At which pressure does the band gap of CsAu (CsCl type) come to 0.66 eV, within 0.01 eV? Calculations with PBEsol, performed in Quantum ESPRESSO, are used to answer this. Only the following settings can be evaluated: 0, 1.5, 3 and 4.5 GPa.

A first calculation at 0 GPa yields 0.77 eV. The first run used the setting at one end of the available range, and its result was too high. Only settings on one side therefore remain, and the next run uses 3 GPa. It gives 0.58 eV. Using a linear estimate from the last two runs, the target lies at about 1.7 GPa. The nearest available setting, 1.5 GPa, gives 0.66 eV. The result agrees with the target of 0.66 eV within the tolerance, so no further runs are needed.